Finding the pressure that gives GaCu6Sb (Pmm2) a target lattice parameter c

Calculations with SevenNet-0 in SevenNet are used to find the pressure at which GaCu6Sb (Pmm2) has a lattice parameter c of 4.66 Å, within 0.02 Å. Only the settings 0, 5, 10 and 15 GPa are supported for runs.

The search starts at 0 GPa, where the result is 4.70 Å.

The result is too high, and because pressure usually shortens the lattice parameters, the search moves to 5 GPa. This run gives 4.60 Å.

Between 0 GPa and 5 GPa the result passes the target of 4.66 Å, but both values stay outside the tolerance and no further setting is available. The best result is 4.70 Å, at 0 GPa. A straight line through the two results reaches the target at about 2.0 GPa.